The task is to find, among 10 films that contain yttrium, one with a band gap of 1.294 eV (within 0.200 eV). Candidates are calculated one by one using r2SCAN+rVV10 in the unnamed code. For reference, the table below gives the mean nearest-neighbour distance of the candidates, taken from earlier calculations.

```
candidate        crystal structure                   film  mean nearest-neighbour distance (Å)
LaY4N5(11-20)                 R-3m                  3.5 Å                                2.168
YRh2Ge2(100)                I4/mmm                  4.1 Å                                2.471
YP5(001)                    P2_1/m                  5.2 Å                                2.243
Y2Si2O7(110)                  C2/m                 16.1 Å                                1.733
Y2ZnNiO6(11-20)                R-3                 10.9 Å                                1.939
YVO4(101)                   I4_1/a                 13.7 Å                                1.804
YPtSb(110)            half-Heusler                  9.2 Å                                2.749
YPO4(110)                 I4_1/amd                 12.2 Å                                1.665
YSc2In2N5(010)                Imm2                  6.9 Å                                2.269
YScIn2N4(11-20)                  –  7 Å, Y at the surface                                2.105
```

The choice is guided by earlier results for films that contain yttrium. There, crystals with a larger mean nearest-neighbour distance mostly had a smaller band gap. For YPtSb(110), the first candidate, the calculation gives 0.000 eV. The value falls short, so we pick YRh2Ge2(100), with a smaller mean nearest-neighbour distance of 2.471 Å. Its result is 0.000 eV. That is too low, so next is a crystal with a smaller mean nearest-neighbour distance. This is YP5(001), at 2.243 Å, and it gives 0.000 eV. The result is too low. We move to YScIn2N4(11-20), whose mean nearest-neighbour distance is smaller at 2.105 Å, and get 1.464 eV. This crystal meets the target, and we stop.